The aim was a density of 5.70 g/cm³ for TiAs (NiAs type), within 0.01 g/cm³, by adjusting the biaxial strain in the (0001) plane. All runs were PET-MAD-S 1.6 calculations in UPET 0.3.1. The set-up only allows runs at -0.8, 0, +0.8 and +1.6 %, so I can't check any intermediate values.

A first calculation at 0 % came out at 5.76 g/cm³. So far the value had come out too high. As stretching a crystal usually lowers its density, the sensible next step was +0.8 %, and that run gave 5.69 g/cm³.

That falls within the tolerance, so no further runs were needed. Exactly 5.70 g/cm³ would, by interpolation between the runs, correspond to about +0.686 %.